# Which of the crystals that contain tin has the band gap I want?

The task: find among 12 crystals that contain tin one whose band gap is 1.055 eV, within 0.100 eV. I worked through the candidates one at a time with HSE06 in VASP. All structures were first relaxed with PBE, and the calculations start from those.

I started from the known mean atomic mass of each candidate:

```
candidate,mean atomic mass (u)
GeSnTeSe (P1),99
SnSe2 (Fd-3m),92
HgSnTeSe (P4/mmm),131
GeSn4Te4Se (R3m),114
KSn2BiO6 (Amm2),58
GeSn4C3 (P-43m),73
ZrPdSn (half-Heusler),105
ZrTiSn2O6 (Pmm2),47
Ba3Zr2SnO9 (P4/mmm),57
Ba4ZrTiSn2O12 (I4/mmm),56
CdSnP2 (I-42d),73
ZrTiSiSnO8 (P-1),34
```

In earlier results for crystals that contain tin, a higher mean atomic mass is mostly paired with a smaller band gap. I used that pattern to decide which candidate to try.

1. The search opens with Ba4ZrTiSn2O12, whose band gap turns out to be 3.351 eV.
2. That is too high, so next comes a crystal with a higher mean atomic mass: GeSnTeSe, with 99 u. It gives 0.224 eV.
3. A linear estimate points to a mean atomic mass of roughly 88 u. Among the remaining crystals, SnSe2 is closest at 92 u, and its result is 1.032 eV.

That value is what I was looking for, so the search ends with this crystal.